From a set of 14 crystals of four elements, a crystal with a minimum optical phonon frequency of 23.1 cm⁻¹, within 5.0 cm⁻¹, is to be found. For this, PET-OMat-S calculations in UPET are carried out on one candidate after another.

Values of the bulk modulus from earlier calculations are available for all candidates and are collected below.

\begin{tabular}{lrr}
\hline
candidate & structure & bulk modulus (GPa) \\
\hline
Co3NiSi3Ge & R3 & 190 \\
TiAlCoPt & Pmmm & 173 \\
GaIn3Bi2Sb2 & Cm & 33 \\
Al3GaB2Sb6 & P31m & 56 \\
Mn6Ni2CN & P4/mmm & 93 \\
BaTi2Sb2S & P4/mmm & 58 \\
Hf2Ti3W3Si8 & Pmm2 & 155 \\
Li2InPTe & P4/mmm & 39 \\
TaNbVN3 & P-6 & 277 \\
MnZnNiO4 & Imma & 155 \\
Al6CoNiRu & Imm2 & 116 \\
HfTi2CrN4 & P2/m & 252 \\
Al2FeBiO6 & R3 & 164 \\
MnCd4Te4Se & R3m & 37 \\
\hline
\end{tabular}

For crystals of four elements, the minimum optical phonon frequency is mostly higher where the bulk modulus is higher, according to earlier results. This relation informs the selection.

For Co3NiSi3Ge, the first candidate, the result is 156.5 cm⁻¹.

Since the value exceeds the target, the next candidate should have a lower bulk modulus. The calculation for GaIn3Bi2Sb2, whose bulk modulus is 33 GPa, gives 16.5 cm⁻¹.

Joining the last two results by a straight line places the target near a bulk modulus of 40 GPa. Among the candidates left, Li2InPTe (39 GPa) is the closest, and its calculation yields 45.2 cm⁻¹.

This is above the target, so a crystal with a lower bulk modulus is taken next. The choice is MnCd4Te4Se, whose bulk modulus is 37 GPa, and it gives 21.2 cm⁻¹.

This crystal is therefore the one sought, and the search ends here.